Among 9 crystals of space group Pbcn, the aim was to find one with a lattice parameter c of 4.5412 Å within 0.0200 Å. The lattice parameter c was calculated for one candidate at a time with PBE in VASP.

The mean atomic mass was already known for every candidate and is listed below.

| candidate | mean atomic mass (u) |
|---|---|
| TaAlO4 | 45 |
| SiO2 | 20 |
| Ga2O3 | 37 |
| Mo2C | 68 |
| Fe2N | 42 |
| ZnF2 | 34 |
| YTaO4 | 56 |
| In2O3 | 56 |
| Al2O3 | 20 |

The choice was guided by earlier results for crystals of space group Pbcn, in which a higher mean atomic mass mostly went with a larger lattice parameter c.

For YTaO4, the first crystal calculated, the result was 5.2178 Å. Since the value exceeded the target, the next candidate had a lower mean atomic mass. This was SiO2 (20 u), which gave 4.5278 Å. This crystal was therefore the one sought, and the search ended.